Target: a formation energy of -0.341 eV/atom within 0.070 eV/atom, among 10 crystals that contain cadmium. Each candidate was calculated individually with PBE using VASP. The mean nearest-neighbour distance of each candidate, taken from earlier calculations, is listed below.

```json
[
  {"candidate": "CaZnCdTe3 (P3m1)", "mean nearest-neighbour distance (Å)": 2.8061},
  {"candidate": "ScCdGe (P6_3mc)", "mean nearest-neighbour distance (Å)": 2.8417},
  {"candidate": "Rb2HfCdSe4 (P-6m2)", "mean nearest-neighbour distance (Å)": 2.7780},
  {"candidate": "ZnCdPBr (Cm)", "mean nearest-neighbour distance (Å)": 2.5934},
  {"candidate": "ZnCd2 (I4/mmm)", "mean nearest-neighbour distance (Å)": 2.9852},
  {"candidate": "CsCd4As3 (P4/mmm)", "mean nearest-neighbour distance (Å)": 2.9116},
  {"candidate": "Be3CdO4 (Amm2)", "mean nearest-neighbour distance (Å)": 1.6752},
  {"candidate": "ZnCd3O4 (P-43m)", "mean nearest-neighbour distance (Å)": 2.0957},
  {"candidate": "CsRbCd2F6 (Fm-3m)", "mean nearest-neighbour distance (Å)": 2.4542},
  {"candidate": "In2Cd2O5 (P6_3/mmc)", "mean nearest-neighbour distance (Å)": 2.1888}
]
```

The choice of candidates relied on earlier results for crystals that contain cadmium, in which the formation energy is mostly higher where the mean nearest-neighbour distance is larger. Starting with CsCd4As3, the formation energy comes out as -0.257 eV/atom. The value lies above the target. ScCdGe, whose mean nearest-neighbour distance is smaller at 2.8417 Å, was calculated next and gives -0.323 eV/atom. This crystal is the one sought, and the search ends after two runs.